Target: a basal-plane lattice thermal conductivity at 300 K of 3.4 W/(m K) within 0.3 W/(m K). Candidates: 10 crystals of space group P3m1 that contain tellurium. Calculations: PET-OMAD-S, UPET, one at a time.

The Debye temperature of each candidate is known from earlier calculations:

| candidate | elastic Debye temperature (K) |
|---|---|
| MgZn2Te3 | 204 |
| MgCd2Te3 | 157 |
| HgZnTe2 | 160 |
| MgHgTe2 | 140 |
| HgCdTe2 | 135 |
| Zn6Te3Se2S | 247 |
| Cd6Te3Se2S | 169 |
| Mg2Zn2TeS3 | 279 |
| Zn2Cd2TeS3 | 222 |
| Cd2HgTe3 | 140 |

In earlier results for crystals of space group P3m1 that contain tellurium, the basal-plane lattice thermal conductivity at 300 K is mostly higher where the Debye temperature is higher. This is used to select among the candidates. For Cd6Te3Se2S, the first candidate, the basal-plane lattice thermal conductivity at 300 K is 2.7 W/(m K). Since the last result is too low, the next candidate has a higher Debye temperature: Zn2Cd2TeS3, at 222 K, giving 3.0 W/(m K). Too low, so a crystal with a higher Debye temperature is next: Zn6Te3Se2S, with Debye temperature 247 K. It gives 7.7 W/(m K). The search stops here with no crystal found for the target of 3.4 W/(m K). By the rule of the search and the results so far, the Debye temperature must lie between 222 K and 247 K, but every untried candidate lies outside this range. The closest result was that of Zn2Cd2TeS3, 3.0 W/(m K). Total: three runs.